Search over pressure for a set volume per atom in NbCrN2 (R-3m)

Calculations with PBEsol, run in Quantum ESPRESSO 7.5, are used to find the pressure at which NbCrN2 (R-3m) has a volume per atom of 8.904 Å³ to within 0.030 Å³. Only the following settings can be calculated: 0, 5, 10, 15 and 20 GPa.

The first run, at 0 GPa, gives 9.434 Å³.

Current value: too high. As pressure lowers the volume per atom, the search turns to 5 GPa, which returns 9.281 Å³.

The straight line through the two most recent runs meets the target at about 17.3 GPa. At 15 GPa, the nearest setting, the result is 9.013 Å³.

Drawing a straight line through the last two results gives about 19.1 GPa, so the next run is at 20 GPa, the nearest setting. It gives 8.895 Å³.

That is close enough to 8.904 Å³, and the search finishes here.